### A hunt through films with (001) faces for a given surface energy

This search runs through 17 films with (001) faces, one rigid-ion Morse calculation in LAMMPS at a time, until a surface energy of 1.61 J/m², within 0.06 J/m², turns up. Earlier calculations already give the mean nearest-neighbour distance of each candidate, listed below.

| candidate | crystal structure | film | mean nearest-neighbour distance (Å) |
|---|---|---|---|
| ZnSnO3(001) | C2/m | 12.0 Å | 1.96 |
| MgZn2O3(001) | Immm | 18.0 Å | 2.06 |
| Ba2SnO4(001) | I4/mmm | 20.2 Å | 2.26 |
| LiAlO2(001) | P4_12_12 | 9.4 Å | 1.75 |
| ScAlO3(001) | C2/m | 12.8 Å | 1.89 |
| ZrSiO4(001) | I4_1/a | 10.5 Å | 1.72 |
| MgO(001) | rock salt | 10.4 Å | 2.12 |
| Al2O3(001) | C2/m | 21.9 Å | 1.73 |
| GeO2(001) | I4_1/amd | 4.6 Å | 1.86 |
| MgSnO3(001) | C2/m | 6.0 Å | 1.98 |
| NiO(001) | rock salt | 10.2 Å | 2.09 |
| GdScO3(001) | Pnma | 10.9 Å | 2.13 |
| SiGeO4(001) | P2_1/c | 4.7 Å | 1.61 |
| CaO(001) | rock salt | 9.7 Å | 2.39 |
| SrSnO3(001) | Pnma | 5.8 Å | 2.07 |
| SrO(001) | rock salt | 10.3 Å | 2.57 |
| TiGeO4(001) | P2_1/c | 4.9 Å | 1.80 |

Among films with (001) faces, a larger mean nearest-neighbour distance mostly goes with a lower surface energy, according to earlier results. The search uses this to pick its next candidate.

1. First up is MgO(001), yielding 1.11 J/m².
2. The result falls short. The next candidate, ScAlO3(001), has a smaller mean nearest-neighbour distance of 1.89 Å and yields 1.34 J/m².
3. On a straight line, the target sits at a mean nearest-neighbour distance around 1.62 Å. We pick SiGeO4(001), whose mean nearest-neighbour distance of 1.61 Å comes closest, and obtain 1.69 J/m².
4. A linear estimate places the target at a mean nearest-neighbour distance of about 1.67 Å. The candidate nearest to that is ZrSiO4(001), at 1.72 Å, and it gives 1.73 J/m².
5. The value for ZrSiO4(001) moves the wrong way. Other factors besides the mean nearest-neighbour distance are at work, so we keep searching. To bring the value down, we try TiGeO4(001), with a mean nearest-neighbour distance of 1.80 Å, which is larger. It returns 1.82 J/m².
6. Here the rule of thumb fails: TiGeO4(001) lands further from the target, and the mean nearest-neighbour distance proves only a rough guide. The search continues. To bring the value down, we try GeO2(001), with a mean nearest-neighbour distance of 1.86 Å, which is larger. It returns 1.62 J/m².

That matches the target of 1.61 J/m², and the search ends after six runs.